**Searching crystals that contain cobalt for a chosen formation energy**

We look for a crystal among 11 crystals that contain cobalt whose formation energy is -0.356 eV/atom, within 0.020 eV/atom. The formation energy is calculated with LDA, using CP2K 2026.2, for one candidate after the other.

Earlier calculations give the volume per atom for every candidate, as shown in the following table.

| candidate | structure | volume per atom (Å³) |
|---|---|---|
| Co3Ni3Sn4Te2S2 | Cm | 16.46 |
| KZn9Co2 | P6/mmm | 16.21 |
| TiCo2Sn | Heusler | 13.14 |
| Co2Ni2GePb | P3m1 | 12.53 |
| KMg9Co2 | P6/mmm | 22.99 |
| CoBiO3 | P4mm | 10.95 |
| CoNi3SiGe | P3m1 | 10.58 |
| CdCoSb2S2 | Pm | 20.03 |
| CaMgAl8Co2 | Cmmm | 16.89 |
| CoNiAs2 | Pmma | 13.23 |
| Co3Ni3Sn4TeS3 | Cm | 15.71 |

Earlier results for crystals that contain cobalt show that those with a larger volume per atom mostly have a higher formation energy. We use this to guide the choice of the next candidate.

First, we calculate CdCoSb2S2. The result is -0.276 eV/atom. That is too high. Moving to a smaller volume per atom, we take CaMgAl8Co2, whose volume per atom is 16.89 Å³. Its result is -0.315 eV/atom. Drawing a straight line through the previous two points, the target should be near a volume per atom of 13.59 Å³. The nearest remaining candidate is CoNiAs2, at 13.23 Å³, which gives -0.301 eV/atom. Against the rule of thumb, CoNiAs2 took us further from the target. The volume per atom is clearly not the only factor, so the search continues. Since the result is above the target, we look for a smaller volume per atom. Co2Ni2GePb, at 12.53 Å³, gives 0.121 eV/atom. The result for Co2Ni2GePb moved away from the target, against the rule of thumb. So the volume per atom is not all that counts. The search goes on. Since the result is above the target, we look for a smaller volume per atom. CoNi3SiGe, at 10.58 Å³, gives -0.376 eV/atom. That is close enough to -0.356 eV/atom, and the search among the crystals is complete.